Candidates from crystals that contain silicon with a prescribed band gap

This section describes a search among 11 crystals that contain silicon for a band gap of 1.2 eV (tolerance 0.1 eV). Candidates were calculated sequentially with LAK in VASP 6.6.1. Each candidate's mean nearest-neighbour distance is already known from earlier calculations, and the values are tabulated as follows.

```
candidate,mean nearest-neighbour distance (Å)
ZrSiO4 (P321),1.756
Hf3SiO8 (Immm),1.916
TiSiC2 (P6_3mc),1.938
WSi (Cmmm),2.556
ZrTiSi4 (Amm2),2.535
ZrTiSi2 (P2/m),2.624
Zn4SiSnO8 (F-43m),1.887
Cd4SiSnO8 (F-43m),1.953
ZrCoPt2Si4 (Pm),2.400
ZnSiN2 (P3m1),1.783
CoPd2PtSi4 (Pm),2.376
```

For crystals that contain silicon, earlier calculations indicate that the band gap is mostly smaller where the mean nearest-neighbour distance is larger. This relation informed the order in which candidates were examined. The calculation for ZrTiSi4, the first candidate, gives 0.0 eV. The result is under the target, so we moved to CoPd2PtSi4, a crystal with a smaller mean nearest-neighbour distance (2.376 Å). Its value is 0.0 eV. Since the result is too low, a candidate with a smaller mean nearest-neighbour distance was selected, namely Cd4SiSnO8 (1.953 Å), which gives 1.2 eV. The search thus ends with this crystal, whose value agrees with the target of 1.2 eV within the tolerance.